Finding a target shear modulus among crystals that contain arsenic

Question for this entry: which of the 12 crystals that contain arsenic reaches a shear modulus of 42.94 GPa (within 0.80 GPa)? Each candidate gets its own PET-MAD-S 1.6+D3(BJ) calculation in UPET.

Here is the volume per atom of each candidate, as known from earlier work:

```
candidate    structure  volume per atom (Å³)
AlGa3TlAs5         R3m                 23.93
Ga5AsP4            R3m                 20.39
Al6SbAs4P         C222                 23.16
Li2Zn2AsP        P-4m2                 15.89
ZnCdAsI            R3m                 30.09
GaAs          wurtzite                 22.46
Al2In2BAs5          Cm                 22.42
Al5As3P2          Imm2                 21.62
Ga4AsP3             Pm                 20.54
Ga3In2As5           C2                 24.55
In4AsP3     I2_12_12_1                 25.99
CdSiAs2          I-42d                 23.56
```

Previous results for crystals that contain arsenic link a larger volume per atom with a lower shear modulus in most cases, and I choose the next candidate with that in mind. For CdSiAs2, the first candidate, the result is 34.22 GPa. The result is below the target, so I picked Ga4AsP3, with a smaller volume per atom of 20.54 Å³. Result: 48.03 GPa. A straight line through the last two results puts the target at a volume per atom of about 21.65 Å³. Among those left, Al5As3P2 comes nearest (21.62 Å³), and it gives 43.25 GPa. Close enough to 42.94 GPa. This is the one.